This section searches for the biaxial strain in its plane that brings the film height of Hf4Te4SeS3 (single layer) to 3.432 Å, to within 0.007 Å, using MACE-MPA-0 calculations in MACE. The choice is limited to -2, -1, 0, +1 and +2 %, since these are the only settings at which runs can be made.

The search starts at -1 %, with a result of 3.399 Å. This is too low. With only one run, the direction is not yet known, so a second run is made at 0 %. It gives 3.365 Å. Following a straight line through the last two runs, the target lies near -2.0 %. The next run uses -2 %, the nearest setting, and gives 3.433 Å. Since this falls within the tolerance, the search is complete after three runs.